This part of the data set asks at which pressure the static permittivity of ScAl3N4 (Pm-3m) reaches 35.01, within 0.40. The answer comes from calculations with PW91 in VASP 6.6.1. Within this data set, results can only be looked up at 0, 4, 8 and 12 GPa.

A first run is made at 0 GPa. It gives 38.97. The search started at one end of the available settings. That first value is too high, so the remaining candidates all lie on one side, and 4 GPa comes next. Its result is 35.17. The result is within the tolerance, so the search stops here.